# Fermi velocity of Zr2CN (R-3m) as a function of biaxial strain in the (0001) plane

For Zr2CN (R-3m), the Fermi velocity is to be brought to 8.08 ×10⁵ m/s within 0.02 ×10⁵ m/s by choosing the biaxial strain in the (0001) plane. Runs use PBEsol in FLEUR. Before these calculations, each structure was relaxed using r2SCAN. No setting other than 0, +1, +2 and +3 % can be run.

The search begins at +1 %, which gives 7.99 ×10⁵ m/s.

The value is below the target. With only one run the direction is unclear, so 0 % is tried next, giving 8.07 ×10⁵ m/s.

That is within the tolerance, so the search ends here.